## Sn3Te2Se (I4/mmm): finding the pressure that gives the wanted change in volume per atom

We calculate the change in volume per atom of Sn3Te2Se (I4/mmm) with r2SCAN in VASP at several values of the pressure, and stop when it reaches -2.0 % within 0.2 %. We restrict the search to 1, 2, 3 and 4 GPa, since the setup allows runs at these settings only.

We start at 2 GPa and get -3.9 %. Since the value is too low and one point gives no direction, we make a second run at 4 GPa. It yields -7.0 %. A straight line through the last two runs reaches the target at about 0.8 GPa. The nearest available setting is 1 GPa, and it gives -2.0 %. This is within the tolerance, so the search ends.